### Target minimum direct gap in crystals that contain aluminium

Search among 12 crystals that contain aluminium for a minimum direct gap of 4.657 eV (tolerance 0.200 eV). Each candidate run separately, AM05 in SIESTA. Before the runs, all structures had been relaxed with r2SCAN.

Known mean atomic mass for all candidates:

| candidate | mean atomic mass (u) |
|---|---|
| LuScAl2O6 (P2_1/c) | 36.99 |
| ScAlGaInAs4 (Pm) | 69.52 |
| AlGaS3 (C2/m) | 38.58 |
| YScAlN3 (Imm2) | 33.81 |
| Al7Sb2As4P (R3m) | 54.50 |
| YAl2N3 (P2_1/m) | 30.82 |
| AlBiO3 (P-3m1) | 56.79 |
| La2ScAlO6 (P4/mmm) | 44.58 |
| NbAlO4 (C2/m) | 30.65 |
| LaAl2BiO6 (P4/mmm) | 49.78 |
| LuYAl2O6 (P2_1/c) | 41.38 |
| Al2O3 (R-3c) | 20.39 |

For crystals that contain aluminium, earlier results give a trend: where the mean atomic mass is higher, the minimum direct gap is mostly smaller. The choice of candidates follows this. First candidate: AlGaS3. Minimum direct gap: 1.495 eV. Below target, so lower mean atomic mass next: Al2O3, mean atomic mass 20.39 u, gives 6.196 eV. A line through the last two points gives mean atomic mass near 26.34 u. NbAlO4, at 30.65 u, is nearest. Result 3.745 eV. End of search, no crystal found. Bounds on mean atomic mass implied by the results and the guiding rule: 20.39 u to 30.65 u. No untried candidate lies inside these bounds. Closest: NbAlO4 (3.745 eV).